Finding the pressure at which Pb2TeSe (P4/mmm) reaches a target lattice parameter c

For Pb2TeSe (P4/mmm), a lattice parameter c of 6.2629 Å is wanted, within 0.0050 Å. The pressure that gives it is found from CHGNet 0.3.0 calculations in the chgnet package. Only the settings 0, 1, 2 and 3 GPa are available for runs.

First, 0 GPa is tried. It gives 6.3307 Å.

2 GPa is chosen next. The reason is that the current value is too high and pressure usually shortens the lattice parameters. The run at 2 GPa gives 6.2650 Å. With this, the tolerance is met after two runs. No further runs are made.